Using SevenNet-l3i5 in SevenNet, I searched for the strain along [0001] under uniaxial stress at which RuBiO3 (R3c) has a uniaxial stress of -0.5 GPa, with a tolerance of 0.1 GPa. For this part of the report, the only settings that could be modelled were -1.5, -0.75, +0.75 and +1.5 %.

At +0.75 %, the first calculation gives 0.5 GPa. It is known that more stretching needs more tensile stress. As the result up to this point was too high, this pointed towards -1.5 %, which gave -1.0 GPa. A linear estimate based on the last two runs gives about -0.75 %. The nearest available setting is -0.75 %, and there the result is -0.5 GPa. This is close enough to -0.5 GPa to meet the tolerance, and so the search ended.